We want to find the strain along [0001] under uniaxial stress at which the mean nearest-neighbour distance of Al2SbP (R3m) reaches 2.4496 Å, within 0.0009 Å. We answer this with calculations using PBE in ABINIT. Only the following settings are possible for the runs: -3, -2, -1 and 0 %.

We begin with a run at 0 %. It gives 2.4683 Å. The result was too high, so the setting had to change. From physics, stretching a crystal usually moves its atoms apart. This points to -2 %, which gave 2.4554 Å.

A straight line through the last two runs reaches the target at about -2.9 %. The nearest setting we can use is -3 %. It gives 2.4496 Å. This result is within the tolerance. The search took three runs in total.